We set out to find which of 9 crystals of three elements has a formation energy of −0.53 eV/atom, within 0.05 eV/atom, calculating the formation energy with PBEsol in Quantum ESPRESSO for one candidate at a time.

As a starting point, the mean nearest-neighbour distance of each candidate, obtained in earlier calculations, is given in the table below.

| candidate | mean nearest-neighbour distance (Å) |
|---|---|
| YAg2Sn (Heusler) | 2.9848 |
| KGaIn2 (F-43m) | 3.2104 |
| VMnSb2 (P-3m1) | 2.6732 |
| TaNb2N3 (Cmmm) | 2.1728 |
| YAl2Ru3 (P6/mmm) | 2.6122 |
| Ga2AsN (P3m1) | 2.0913 |
| Fe2CoPt5 (P4/mmm) | 2.6671 |
| CaZnO2 (Pmmn) | 2.1636 |
| Al2AsP (P3m1) | 2.3938 |

Earlier results for crystals of three elements show that those with a larger mean nearest-neighbour distance mostly also have a higher formation energy, and this was used to guide the choice of candidates.

The search opened with TaNb2N3, which gave −1.17 eV/atom. That was lower than wanted, so the search continued with YAl2Ru3, which has a larger mean nearest-neighbour distance at 2.6122 Å. Its result was −0.33 eV/atom. A straight line through the last two results puts the target at a mean nearest-neighbour distance of about 2.5076 Å. Of the remaining candidates, Al2AsP comes nearest with 2.3938 Å, and it gave −0.50 eV/atom. That matches the target of −0.53 eV/atom, and the search was complete.